# Finding a crystal with the wanted shear modulus among crystals of space group C2/c

To find which of 15 crystals of space group C2/c had a shear modulus of 64 GPa (tolerance 5 GPa), I calculated the shear modulus candidate by candidate using UPET with PET-OMAD-S. The table below lists the volume per atom of each candidate, taken from earlier calculations.

```
candidate   volume per atom (Å³)
Si5Sn3                      24.9
AlInSe2                     25.1
LaNbO4                      14.0
ScTaO4                      10.9
TiTa2W                      16.7
Sr2Ca                       47.8
SrCa2                       44.0
NbAlO4                       9.4
ZrHf3N4                     11.5
TaNbW2                      16.5
Li3HF2                       8.0
ScAlInN3                    10.8
LaTaO4                      13.9
ScBiS2                      23.8
Sc3Ga2InN6                  10.8
```

In earlier results for crystals of space group C2/c, the shear modulus was mostly lower when the volume per atom was larger, which I used to pick the next candidate. I started with AlInSe2, which gave 12 GPa. That was too low, so I took a crystal with a smaller volume per atom next: ScTaO4, with a volume per atom of 10.9 Å³. It gave 65 GPa. Since that was close enough to 64 GPa, this crystal was the one sought.